The pressure at which AuSb2 (Pa-3) reaches a target elastic constant C12

We look for the pressure at which the elastic constant C12 of AuSb2 (Pa-3) reaches 78.4 GPa within 2.0 GPa, and answer this with PBEsol calculations in VASP. Only the settings 0, 2, 4 and 8 GPa are open to calculation.

Our first run uses 0 GPa and returns 62.2 GPa. A first result below the target at the outermost setting leaves only one direction open. The search therefore turns to 4 GPa and finds 79.7 GPa. With this value inside the tolerance, no further run is needed.